### Selection among films that contain strontium by surface energy

A crystal with a surface energy of 1.029 J/m² within 0.030 J/m² is sought among 12 films that contain strontium. The calculations, performed one candidate at a time, employ MACE-MPA-0 in MACE 0.3.16. Previously calculated values of the mean nearest-neighbour distance are available for all candidates and are reported in the table that follows.

| candidate | crystal structure | film | mean nearest-neighbour distance (Å) |
|---|---|---|---|
| SrZn2P2(11-20) | P-3m1 | 4.0 Å | 2.51 |
| Sr2RuMoO6(100) | I4/m | 8.4 Å | 2.07 |
| SrZn2SbAs(11-20) | P3m1 | 4.3 Å | 2.68 |
| Sr3P4(010) | Fdd2 | 12.9 Å | 2.58 |
| SrMgO2(001) | Pnma | 5.7 Å | 2.03 |
| BaSrO2(110) | P4/mmm | 10.7 Å | 2.57 |
| SrHfCO(11-20) | R3m | 6.9 Å | 2.18 |
| Sr2AlO4(001) | I4/mmm | 12.4 Å | 2.12 |
| Sr2MgWO6(100) | I4/m | 8.3 Å | 2.02 |
| SrGeTeO6(11-20) | P312 | 7.6 Å | 1.94 |
| SrHfZn2(110) | P4/mmm | 7.4 Å | 2.92 |
| Sr2NbRuO6(100) | I4/m | 11.1 Å | 2.08 |

As earlier results for films that contain strontium show, candidates whose mean nearest-neighbour distance is larger usually have a surface energy that is lower. The search is steered by this trend. The initial candidate, SrZn2P2(11-20), returns a surface energy of 0.661 J/m². The result being too low, the search proceeds to Sr2AlO4(001), whose mean nearest-neighbour distance of 2.12 Å is smaller. It returns 0.634 J/m². The result for Sr2AlO4(001) moved away from the target, contrary to the rule of thumb, indicating that the mean nearest-neighbour distance is not the only factor. The search continues. With the result too low, SrGeTeO6(11-20) is selected for its smaller mean nearest-neighbour distance (1.94 Å). Its calculated value is 1.088 J/m². A linear estimate places the target at a mean nearest-neighbour distance of about 1.96 Å. Among the candidates still available, Sr2MgWO6(100) (2.02 Å) lies nearest and returns 1.258 J/m². Contrary to the rule of thumb, Sr2MgWO6(100) moved the result away from the target. Evidently the mean nearest-neighbour distance does not account for everything, and the search goes on. With the result too high, Sr2NbRuO6(100) is selected for its larger mean nearest-neighbour distance (2.08 Å). Its calculated value is 1.053 J/m². With this result, the desired crystal has been found after five runs in total.